I searched 11 crystals of three elements for one with a maximum zone-centre phonon frequency without LO shift of 227.29 cm⁻¹, allowing 20.00 cm⁻¹ either way. The maximum zone-centre phonon frequency without LO shift of each candidate came from a separate MACE-MPA-0 calculation in MACE 0.3.16.

The mean atomic mass of every candidate was known beforehand. Here it is:

```
candidate         mean atomic mass (u)
ZrSiN2 (P4/mmm)                   36.8
Zr3GeO8 (Pmmm)                    39.5
Al8P7N (R3m)                      27.9
AlCoCu2 (P4mm)                    53.3
Li8Te3O (Pm-3m)                   37.9
ZrHfC2 (R-3m)                     73.4
Ga3As2P (Cm)                      65.0
CdPb3Te4 (R-3m)                  155.6
BeSO4 (F-43m)                     17.5
Ag2PdSn (F-43m)                  110.2
Ba3FeN3 (P6_3/m)                  72.8
```

The choice is guided by earlier results for crystals of three elements: in those, a higher mean atomic mass mostly came with a lower maximum zone-centre phonon frequency without LO shift.

The first candidate is BeSO4, and its maximum zone-centre phonon frequency without LO shift comes out at 1145.84 cm⁻¹.

The value is too high. Going to a higher mean atomic mass leads to CdPb3Te4 at 155.6 u, which gives 128.72 cm⁻¹.

This is less than the target, which points toward a lower mean atomic mass. Ag2PdSn, with 110.2 u, gives 134.42 cm⁻¹.

That is too low, so the next candidate should have a lower mean atomic mass: ZrHfC2, with a mean atomic mass of 73.4 u. It gives 685.65 cm⁻¹.

So the search ends here with no hit. It is worth seeing how that conclusion is reached. The results and the guiding rule together say the wanted crystal should have a mean atomic mass between 73.4 u and 110.2 u, and when I checked the candidates we had not run yet, none of them fell between those values. The closest result was Ag2PdSn's, at 134.42 cm⁻¹.